## Selecting crystals that contain indium by band gap

Calculations with PBE in CP2K, done one candidate at a time, are used to find which of 13 crystals that contain indium has a band gap of 0.47 eV within 0.07 eV. The geometries used here come from an earlier relaxation with PBEsol.

Below, the candidates appear with their mean atomic mass, which is known in advance.

| candidate | mean atomic mass (u) |
|---|---|
| Sc5InN6 (P-3m1) | 35.3 |
| SrAl2InSb (P3m1) | 75.6 |
| YScAl2In2N6 (P3m1) | 41.8 |
| NaInTe2 (I4/mcm) | 98.3 |
| InCo3PbS2 (R-3m) | 80.4 |
| Al3InN4 (Pm-3m) | 31.5 |
| InGaZnO4 (R3m) | 44.8 |
| LaGa2InS6 (P4/mmm) | 58.6 |
| Sc8AlInN10 (P4/m) | 32.1 |
| Al2Ga2InN5 (R3m) | 37.8 |
| In2NiPd (C2/m) | 98.7 |
| SrAlInO4 (R3m) | 41.9 |
| AlGa2In3N6 (P3m1) | 49.6 |

Earlier results for crystals that contain indium show that those with a higher mean atomic mass mostly have a smaller band gap. This guides the choice among the candidates.

The search opens with Al2Ga2InN5, whose band gap comes out as 1.46 eV.

Too high a value calls for a higher mean atomic mass. The candidate SrAl2InSb, with 75.6 u, is calculated next and gives 0.00 eV.

From a linear estimate the target lies near a mean atomic mass of 63.4 u. Among the candidates left, LaGa2InS6 at 58.6 u is closest. It returns 0.00 eV.

Since the result falls short of the target, SrAlInO4 follows, its mean atomic mass being lower at 41.9 u. The result is 1.79 eV.

Linear estimate: a mean atomic mass near 54.2 u. The closest remaining candidate is AlGa2In3N6, at 49.6 u, with a result of 0.51 eV.

With this result, the crystal sought has been found, and the search stops after five runs.